Calculations with PBE0@PBE in GPAW were used to find the biaxial strain in its plane at which Sb2Te2S (single layer) has a band gap of 2.085 eV, within 0.010 eV. Structural relaxation was carried out earlier with a separate method, r2SCAN. Only the settings -2.4, -1.2, 0, +1.2 and +2.4 % can be computed.

A first calculation at 0 % yielded 2.054 eV.

Since one run alone gives no direction and the value was too low, a second run followed at +1.2 %. It yielded 2.009 eV.

From the last two runs, a linear estimate puts the target at about -0.8 %. The run at the nearest setting, -1.2 %, yielded 2.089 eV.

This meets the tolerance. In total, the search required three runs.